At which biaxial strain in the (100) plane does the volume per atom of Tl2Cu2SnS4 (Ibam) reach 22.349 Å³, within 0.030 Å³? This is answered by calculations with PBEsol in VASP. The possible settings for a run are limited to -1.2, 0, +1.2 and +2.4 %, so the answer has to be found among these values.

The first run, at 0 %, gives 21.885 Å³.

Because stretching a crystal usually gives it more volume, a result that is too low tells us which side to search next. The protocol takes +1.2 % and obtains 22.110 Å³.

A straight line through the last two runs reaches the target at about +2.5 %. The nearest available setting is +2.4 %, which gives 22.334 Å³.

With this the target of 22.349 Å³ is met within the tolerance, and the search is complete.

The table below lists all runs described above, in the order in which they were carried out.

```
strain (%)  volume per atom (Å³)
0                         21.885
1.2                       22.110
2.4                       22.334
```